## Search over pressure for a chosen mean nearest-neighbour distance of Sn2Se3S (P-3m1)

For Sn2Se3S (P-3m1), the pressure is sought at which the mean nearest-neighbour distance comes to 2.6625 Å (within 0.0006 Å). Calculations with r2SCAN+D3(BJ) in VASP 6.6.1 were used for this. The available settings are limited to 0, 0.5, 1 and 1.5 GPa.

The initial run was done at 0 GPa and yields 2.6697 Å. The value so far is too high. Since pressure usually brings the atoms closer together, the next run uses 1 GPa, which gives 2.6622 Å. This falls within the tolerance, so the search is complete after two runs.